Step by step: matching a target effective electron mass among crystals of space group C2 that contain oxygen

Which of these 15 crystals of space group C2 that contain oxygen has an effective electron mass of 2.19 mₑ, to within 0.06 mₑ? To find out, we calculate the effective electron mass for one candidate at a time, using PBEsol in GPAW 26.7.0. The atomic positions and cell shapes come from an earlier relaxation with PBE. For each candidate, the band gap is already known from earlier calculations. The table that follows lists them.

```
candidate    band gap (eV)
In2AsPO8             2.147
Al3BiAs2O12          1.813
Bi2AsPO8             3.203
LuYSi2O7             4.626
Sb2AsPO8             3.235
Si2SnCO8             2.789
Hf2GeO6              4.322
Si3GeO8              4.643
LaB3O6               4.775
Si2GeO6              4.513
Si2GeCO8             4.423
InB3O6               3.186
YAlSi2O7             4.712
Au2SbAsO8            1.715
Al3SbAs2O12          3.108
```

Among crystals of space group C2 that contain oxygen, a larger band gap mostly goes together with a smaller effective electron mass, as earlier results show. This gives us a useful hint for choosing the next candidate. To begin, we calculate In2AsPO8 and obtain an effective electron mass of 0.67 mₑ. Too low. So the next pick has a smaller band gap. Au2SbAsO8, with 1.715 eV, gives 2.20 mₑ. This falls within the tolerance, so the search is complete after two runs, and this crystal is our answer.